The task is to identify, from 10 crystals that contain magnesium, a crystal whose band gap equals 1.761 eV within 0.200 eV. I proceed candidate by candidate, calculating the band gap with HSE06 in the unnamed code. The atomic positions and cell shapes are those obtained by an earlier relaxation with PBEsol.

For each candidate the mean atomic mass is already known. It is listed in the following table.

| candidate | structure | mean atomic mass (u) |
|---|---|---|
| MgZnSi2O6 | R3 | 24.18 |
| CaMg2Te3 | P-3m1 | 78.58 |
| MgCdTe2 | I-42d | 97.98 |
| Mg8Te3Se4S | R-3m | 57.82 |
| MgGeBiN | P3m1 | 79.98 |
| MgZnW2O6 | R3 | 55.34 |
| Mg5Cd2O7 | C2/m | 32.74 |
| MgSnO2 | Pmn2_1 | 43.75 |
| MgZnGe2O6 | R3 | 33.09 |
| MgHf3N4 | Pm-3m | 76.98 |

To choose among the candidates, I rely on a trend seen in earlier results for crystals that contain magnesium: where the mean atomic mass is higher, the band gap is mostly smaller.

I began with MgZnGe2O6, for which the band gap comes out as 4.925 eV. This is too high, so I turned to a crystal with a higher mean atomic mass: CaMg2Te3, whose mean atomic mass is 78.58 u. It gives 1.779 eV. With this, I have found the crystal sought. The search took two runs.